The question is which pressure brings the lattice parameter a of IrSn2 (fluorite) to 6.306 Å, within 0.002 Å. It is answered with PBEsol in GPAW. Values are available at 0, 1, 2 and 3 GPa. Other settings have no entries.

At 0 GPa, the first run gives 6.337 Å.
The current value is too high. The next setting is 2 GPa, because pressure usually shortens the lattice parameters. The result is 6.306 Å.
The result is within the tolerance, so no further run is needed.